### Searching crystals of space group I4/mmm for a target density

We look among 14 crystals of space group I4/mmm for a density of 10.212 g/cm³ within 0.300 g/cm³, calculating one candidate after another with LDA in SIESTA 5.4.2. Candidates with their known mean atomic mass:

| candidate | mean atomic mass (u) |
|---|---|
| Al7Ni | 30.95 |
| NaCuO | 34.18 |
| Ca2CuCl2O2 | 35.23 |
| Mg8Se5S3 | 42.84 |
| Pb4As2O | 142.09 |
| SrFe2As2 | 69.83 |
| Sn | 118.71 |
| Mo | 95.95 |
| Sr2CuI2O2 | 74.94 |
| SrNi2Ge2 | 70.05 |
| AlCu2 | 51.36 |
| Zn4Ni3Cu | 62.64 |
| Au2SeO2 | 100.98 |
| Cr2Al | 43.66 |

In earlier results for crystals of space group I4/mmm, mean atomic masses and densities mostly rise together, a higher mean atomic mass going with a higher density. This guides the choice. Start with AlCu2: 7.223 g/cm³. The result is too low. Au2SeO2, with the higher mean atomic mass of 100.98 u, follows and gives 11.781 g/cm³. A straight line through the last two results puts the target at a mean atomic mass of about 83.90 u. Nearest among those left is Sr2CuI2O2 (74.94 u), which gives 5.786 g/cm³. A linear estimate places the target near a mean atomic mass of 94.16 u. Of the remaining candidates, Mo (95.95 u) is closest and yields 10.318 g/cm³. This matches 10.212 g/cm³ within the tolerance, so this crystal is the one looked for.